# Screening crystals of space group I-4m2 for a target minimum direct gap

Which of 9 crystals of space group I-4m2 has a minimum direct gap of 2.64 eV, within 0.10 eV? We calculate the minimum direct gap with PBE in VASP, one candidate at a time.

For each candidate, the mean nearest-neighbour distance is known from earlier calculations, as shown in the table.

```
candidate,mean nearest-neighbour distance (Å)
Ga3In2P5,2.448
Zn4CdS5,2.383
KAlH4,1.834
TaAlSi2O8,1.695
Na2TiPbO4,2.148
Zn4CdSe5,2.508
Al2TlP3,2.430
Zn4CdTe5,2.700
LaNbSi2O8,1.756
```

Earlier results for crystals of space group I-4m2 show that those with a larger mean nearest-neighbour distance mostly have a smaller minimum direct gap. We use this to guide the choice.

First we calculate TaAlSi2O8 and obtain 4.24 eV.

We need a lower result, which points to a larger mean nearest-neighbour distance. Na2TiPbO4, with 2.148 Å, gives 1.29 eV.

Drawing a straight line through the last two points, we expect the target at a mean nearest-neighbour distance of about 1.941 Å. We pick KAlH4, whose mean nearest-neighbour distance of 1.834 Å is nearest, and get 4.08 eV.

This is where the search stops without a match. Going by the results so far and the rule we used to pick candidates, the crystal we want should have a mean nearest-neighbour distance between 1.834 Å and 2.148 Å. None of the untried candidates falls in that window. The closest we got was Na2TiPbO4, with 1.29 eV.